This section searches 11 crystals that contain titanium for a crystal with a density of states near the Fermi level of 0.417 states/eV per atom, to within 0.020 states/eV per atom. Each candidate in turn is calculated in Quantum ESPRESSO with PBE. The crystal structures had been relaxed beforehand with PBEsol.

The following table gives the mean atomic mass, known already, for all candidates.

| candidate | mean atomic mass (u) |
|---|---|
| TiBiO3 (R3m) | 60.97 |
| TiAlCoRh (Pmmm) | 59.17 |
| TiGe (rock salt) | 60.25 |
| Sr2TiRuO6 (P4/mmm) | 42.02 |
| Ti3Nb2CN4 (R3m) | 39.75 |
| ZrTiMoC (P-6m2) | 61.76 |
| TiNbSi4 (Amm2) | 42.19 |
| ZrTiWC (P-6m2) | 83.74 |
| TiNbGeC (R3m) | 56.35 |
| Ti2NbN3 (P-3m1) | 38.44 |
| TiWO5 (Amm2) | 44.53 |

Earlier results for crystals that contain titanium show that those with a higher mean atomic mass mostly have a higher density of states near the Fermi level. This trend guides the choice of candidates. Calculated first, TiAlCoRh has a density of states near the Fermi level of 0.652 states/eV per atom. The result lies above the target. The next candidate therefore has a lower mean atomic mass, namely TiNbSi4 at 42.19 u, and gives 0.415 states/eV per atom. Here the target of 0.417 states/eV per atom is met, and the crystal in question has been found after two runs.